# Which of the crystals that contain tin has the wanted minimum direct gap

The goal is to find, among 9 crystals that contain tin, a crystal whose minimum direct gap is 1.51 eV to within 0.08 eV. The minimum direct gap was computed with r2SCAN in VASP 6.6.1, candidate by candidate. For each candidate, the mean nearest-neighbour distance is already available from earlier calculations:

```
candidate	structure	mean nearest-neighbour distance (Å)
Nb2SnPb3O9	Pm	2.051
Ge2SnS3	Cm	2.517
CaAl2SnO6	R32	1.936
Sn4Se3S5	R3m	2.614
Zr2SiSnO8	Imm2	1.913
SnO2	rutile	2.062
MgZnSn2O6	R3	2.022
Si4Ge5Sn	I-4	2.423
SnPb4S5	R-3m	2.965
```

Looking at earlier results for crystals that contain tin, those with a larger mean nearest-neighbour distance tend to have a smaller minimum direct gap. I used that to pick candidates.

1. The first calculation is for Zr2SiSnO8. It gives 3.10 eV.
2. That's above the target. Next is Ge2SnS3, whose mean nearest-neighbour distance is larger at 2.517 Å, and it gives 0.54 eV.
3. Too low means going to a smaller mean nearest-neighbour distance. For Nb2SnPb3O9 (mean nearest-neighbour distance 2.051 Å) the result is 2.46 eV.
4. That's too high, so next is a crystal with a larger mean nearest-neighbour distance: Si4Ge5Sn, at 2.423 Å. It gives 1.47 eV.

This one meets the target of 1.51 eV, so the search ends here after four runs.